At which strain along [0001] under uniaxial stress does the density of Si7SnC8 (P3m1) come to 3.946 g/cm³, within 0.004 g/cm³? We answer this with PBEsol calculations in the unnamed code. Calculations are only available at the following settings: -3, -2, -1 and 0 %.

The starting point is 0 %, with a result of 3.887 g/cm³.

So far the result is too low. We know that stretching a crystal usually lowers its density, and that points the search toward −2 %. The run with −2 % gave 3.947 g/cm³.

This is close enough to the target of 3.946 g/cm³, and the search ends after two runs.